### Tuning the Fermi velocity of In2Au (antifluorite) by pressure

Using the unnamed code with PBEsol, we searched for the pressure that brought the Fermi velocity of In2Au (antifluorite) to 11.596 ×10⁵ m/s, within a tolerance of 0.060 ×10⁵ m/s. Only the settings 0, 2, 4 and 8 GPa were available for the calculations.

At 0 GPa, the initial run resulted in 11.398 ×10⁵ m/s.

An extreme setting was used first, and its result was too low. This left settings on one side only. Of these, 2 GPa was calculated next, with a result of 11.573 ×10⁵ m/s.

This value fell within the tolerance, so the search was concluded after two runs.